### Crystals that contain tin: selection by maximum zone-centre phonon frequency without LO shift

The aim is to find which of 15 crystals that contain tin has a maximum zone-centre phonon frequency without LO shift of 459.8 cm⁻¹, within 10.0 cm⁻¹. The maximum zone-centre phonon frequency without LO shift is calculated with LDA in CP2K, one candidate at a time. Values of the volume per atom for the candidates are known from earlier calculations and are collected below.

```
candidate   structure  volume per atom (Å³)
SnPbSeS           R3m                  25.0
Ge5Sn3          P-43m                  25.9
Si5Ge3Sn2         R3m                  22.5
Cs2GeSnCl6     P4/mmm                  29.5
GeSn         wurtzite                  27.2
SiSn2C          P-4m2                  20.2
Si3Sn           P-4m2                  22.5
SnPbTeS           R3m                  27.3
Cd3SnTeSe3       P4mm                  24.0
SnSiO4           Cmmm                   9.6
Si6GeSn5           Cm                  26.7
Si3Ge3Sn2        P3m1                  23.4
GeSnTeSe         Pmm2                  26.9
GeSnSeS          P3m1                  23.5
GeSn2C           P3m1                  20.8
```

Among crystals that contain tin, a larger volume per atom has mostly gone with a lower maximum zone-centre phonon frequency without LO shift in earlier results, and the search makes use of this.

Starting with Cs2GeSnCl6, the search obtains a maximum zone-centre phonon frequency without LO shift of 249.6 cm⁻¹. The result lies below the target, so the search turns to Cd3SnTeSe3, whose volume per atom of 24.0 Å³ is smaller. Its calculated value is 165.5 cm⁻¹. Here the rule of thumb fails: Cd3SnTeSe3 moves the result away from the target. The volume per atom alone cannot predict the outcome, so the search proceeds. Because the last result is too low, the search moves to a crystal with a smaller volume per atom, namely SiSn2C (20.2 Å³). The result is 508.0 cm⁻¹. A straight line fitted to the previous two results reaches the target at a volume per atom of about 20.7 Å³. Of those not yet calculated, GeSn2C (20.8 Å³) comes nearest and yields 536.5 cm⁻¹. The value for GeSn2C runs against the expected trend and lies further from the target. Other factors besides the volume per atom play a part, and the search continues. Since the result is above the target, a crystal with a larger volume per atom is chosen next. This is Si5Ge3Sn2, whose volume per atom is 22.5 Å³, and its result is 463.0 cm⁻¹. This is close enough to the target of 459.8 cm⁻¹, and the search among the crystals ends here.